Finding a crystal with a set minimum direct gap among crystals of three elements

Among 10 crystals of three elements, the aim was a minimum direct gap of 4.73 eV to within 0.20 eV. Each candidate was calculated in turn with LAK in VASP 6.6.1. The geometries used here came from an earlier relaxation with PBEsol.

Each candidate's mean atomic mass, known beforehand, is listed here.

| candidate | structure | mean atomic mass (u) |
|---|---|---|
| Li3ICl2 | I4/mmm | 36.44 |
| AlInO3 | I4/mcm | 37.96 |
| AlIn2P3 | I-4m2 | 58.26 |
| Lu2MgO4 | I4/mmm | 62.61 |
| Al7BN8 | P3m1 | 19.48 |
| Ge2SnSe3 | Cm | 83.48 |
| ZnAl2Se4 | I-4 | 62.18 |
| Pb2SeS | P4/mmm | 131.36 |
| HfGeO4 | Cmmm | 52.52 |
| GaIn7N8 | P3m1 | 61.59 |

Among crystals of three elements, earlier results had shown that the minimum direct gap was mostly smaller where the mean atomic mass was higher. We used this to pick candidates.

We started with GaIn7N8, which gave 0.48 eV. To bring the value up, we picked Al7BN8, with a lower mean atomic mass of 19.48 u, and obtained 4.76 eV. This was the crystal being looked for, and the search ended there.